Here we search 11 crystals of space group R-3m for one with a maximum zone-centre phonon frequency without LO shift of 348.65 cm⁻¹, with a tolerance of 20.00 cm⁻¹. Each step is a MACE-MPA-0 calculation in MACE for a single candidate.

The table below lists the mean nearest-neighbour distance of each candidate, taken from earlier calculations.

```
candidate   mean nearest-neighbour distance (Å)
In2Fe3Mo3                                  2.63
Sc2Al2InN5                                 2.18
Al2Cu3Ag3                                  2.62
TiMo3N4                                    2.15
Lu4MgZnPd2                                 2.99
TaNbIn2Fe4                                 2.68
TaNbAl2Fe4                                 2.56
ScAl3Cu2O8                                 1.96
Sc4InN5                                    2.27
NaLi7O4                                    1.87
Hf3Ta5C8                                   2.25
```

Among crystals of space group R-3m, earlier results show that the maximum zone-centre phonon frequency without LO shift is mostly lower when the mean nearest-neighbour distance is larger. This guides our choice of candidate. We start with Sc2Al2InN5. The calculation gives 659.32 cm⁻¹. Too high. The next candidate should have a larger mean nearest-neighbour distance, so we take Al2Cu3Ag3, at 2.62 Å, and get 234.42 cm⁻¹. A linear estimate from the last two results suggests a mean nearest-neighbour distance of about 2.50 Å. Among the crystals still left, TaNbAl2Fe4 is nearest, at 2.56 Å. Its result is 325.68 cm⁻¹. Too low. The next candidate should have a smaller mean nearest-neighbour distance, so we take Sc4InN5, at 2.27 Å, and get 606.09 cm⁻¹. The search is now finished, and it has not found the crystal we were after. From the rule behind the search and the values computed so far, the mean nearest-neighbour distance should fall between 2.27 Å and 2.56 Å. Checking the remaining candidates shows that none of them is in this range. The nearest result came from TaNbAl2Fe4, at 325.68 cm⁻¹.